### Lattice parameter a of crystals with the Heusler structure: search for a target value

Target: a lattice parameter a of 6.5708 Å, within 0.1000 Å. Candidates: 14 crystals with the Heusler structure. Method: WC in SIESTA 5.4.2, one candidate per run. Candidates and their known mean atomic masses:

| candidate | mean atomic mass (u) |
|---|---|
| CoCu2Sn | 76.2 |
| LiIn2Pd | 85.8 |
| LiPdSn2 | 87.7 |
| Cs2IBr | 118.2 |
| VAlFe2 | 47.4 |
| ZrZnCu2 | 70.9 |
| Cs2BrCl | 95.3 |
| TiAlNi2 | 48.1 |
| LiPd2Ge | 73.1 |
| Cu2AgSn | 88.4 |
| AlNi2W | 82.1 |
| MnTlNi2 | 94.2 |
| Cu2AuSn | 110.7 |
| V2RuMo | 74.7 |

The selection uses a trend from earlier results for crystals with the Heusler structure: where the mean atomic mass is higher, the lattice parameter a is mostly larger. For V2RuMo, the first candidate, the calculated lattice parameter a is 6.0220 Å. Below target. Next is LiIn2Pd, with a higher mean atomic mass (85.8 u). Result: 6.5668 Å. This is the required crystal. The search is complete after two runs.